From a set of 15 crystals of space group Imma, a crystal with a density of 6.10 g/cm³, allowing a deviation of 0.30 g/cm³, is to be found. Each candidate is calculated individually in VASP 6.6.1 at the PBE level.

The mean atomic mass of each candidate is already known and is listed in the following table.

| candidate | mean atomic mass (u) |
|---|---|
| MgAlInS4 | 42.05 |
| ScInCdO4 | 48.03 |
| Hf2SnN4 | 75.96 |
| ZnSnH6 | 23.77 |
| AlGaH6 | 12.84 |
| ZrHfMn | 108.22 |
| Sc2AlInN4 | 35.97 |
| PtSnSe4 | 104.95 |
| W2Si3Ge | 87.43 |
| BaYO3 | 54.85 |
| PdGeO2 | 52.76 |
| LiNbFeO4 | 31.38 |
| Y2BiSbO7 | 56.41 |
| AlInO3 | 37.96 |
| MgGa2O4 | 32.54 |

For crystals of space group Imma, it is known from earlier results that a higher mean atomic mass is mostly accompanied by a higher density. This trend is used to select the next candidate.

The search starts with ZrHfMn, which gives 9.73 g/cm³. A lower mean atomic mass is sought in the next candidate because the last result lies above the target. This leads to Y2BiSbO7, with 56.41 u, which gives 6.63 g/cm³. A linear estimate from the last two results places the target near a mean atomic mass of 47.55 u. The closest remaining candidate is ScInCdO4, at 48.03 u, which yields 5.70 g/cm³. From the last two results, a linear estimate points to a mean atomic mass of roughly 51.63 u. Among those left, PdGeO2 is closest with 52.76 u. It returns 6.37 g/cm³. This crystal is therefore accepted as the one looked for, and the search is concluded.